# Which shear strain between [1-100] and [11-20] gives the target minimum direct gap for GaAgO2 (R-3m)

I wanted to find the shear strain between [1-100] and [11-20] at which GaAgO2 (R-3m) had a minimum direct gap of 1.809 eV, to within 0.005 eV, and ran AM05 calculations in VASP to find it. Before these runs, the structures had already been relaxed with PBEsol. I was limited to runs at 0, +2.25, +4.5 and +6.75 %, so no intermediate settings were tried.

The starting point was 0 %, and the run there gave 1.875 eV.

The result from the first run, made at an end setting, was too high. Because no setting existed past that end, the search could only continue in one direction, and +4.5 % gave 1.807 eV.

With that run inside the tolerance, the search was complete after two runs.